At what biaxial strain in the (110) plane does the volume per atom of Ge (Ia-3) reach 21.754 Å³, within 0.060 Å³? Calculations with Tersoff in LAMMPS 22 Jul 2025 answer this question. The settings open to calculation are -1.5, 0, +1.5 and +3 %.

At 0 %, the calculation yields 20.981 Å³. The current value is too low. Since stretching a crystal usually gives it more volume, the setting should move accordingly. The next run uses +3 %. Its value is 21.768 Å³. With 21.768 Å³, the run at +3 % satisfies the target of 21.754 Å³.